This search asks which biaxial strain in the (001) plane gives Bi4BrCl3O4 (Amm2) a minimum direct gap of 2.36 eV, to within 0.02 eV. Each step is a PBE+D3(BJ) calculation in GPAW. Only the settings -3, -1.5, 0, +1.5 and +3 % are available for calculation.

The first run, at −1.5 %, gives 2.60 eV.

This exceeds the target. A second setting, −3 %, tells us more: it gives 2.73 eV.

A straight line through the last two runs reaches the target at about +1.3 %. The nearest available setting is +1.5 %, and it gives 2.41 eV.

Still short of the target, we push on to +3 %, which returns 2.36 eV.

That is within the tolerance, so the search stops here.